At which pressure does the mean nearest-neighbour distance of Si (Cmcm) reach 2.303 Å, within 0.002 Å? This is answered here by calculations with spline MEAM in LAMMPS. Calculations are available only at the following settings: 0, 2, 4 and 6 GPa.

The first run, at 0 GPa, gives 2.315 Å.
The value so far is too high. Since pressure usually brings the atoms closer together, the next setting to try is 2 GPa, which gives 2.303 Å.
At 2 GPa the result, 2.303 Å, lies close enough to 2.303 Å, and the search ends after two runs.